The aim was to find the biaxial strain in the (11-20) plane at which the maximum zone-centre phonon frequency without LO shift of Mg2SeS (R-3m) reached 370.8 cm⁻¹, within 1.0 cm⁻¹. This was answered with PBEsol+D3(BJ) calculations in SIESTA. Runs were possible only at the following settings: -2.4, -1.2, 0, +1.2 and +2.4 %.

A first run at 0 % gave 363.7 cm⁻¹. The value was too low. With only one run, the direction was unknown, so a second run followed at -1.2 %, giving 366.9 cm⁻¹. A straight line through the last two runs reached the target at about -2.7 %. The nearest setting available, -2.4 %, gave 373.9 cm⁻¹. Results for -2.4 % and -1.2 %, neighbouring settings, fell on either side of 370.8 cm⁻¹, both outside the tolerance, so no setting was found. The result for -2.4 %, 373.9 cm⁻¹, was the closest. On a straight line between the two results the target would be reached at about -1.9 %.